### Finding the biaxial strain in the (0001) plane that gives LiAlO2 (R-3m) the wanted minimum direct gap

The goal is a minimum direct gap of 6.403 eV, within 0.020 eV, for LiAlO2 (R-3m). The setting to adjust is the biaxial strain in the (0001) plane, and each run uses PBEsol in VASP 6.6.1. Keep in mind that calculations are possible at -1, -0.5, 0, +0.5 and +1 % only.

The first run, at 0 %, gives 6.500 eV. With the result above the target and only one run done, the direction is unclear. A run at −0.5 % gives 6.592 eV. From a linear estimate based on the last two runs, the target lies near +0.53 %. The closest setting we can use is +0.5 %, giving 6.395 eV. This result lies within the tolerance, and the search ends here.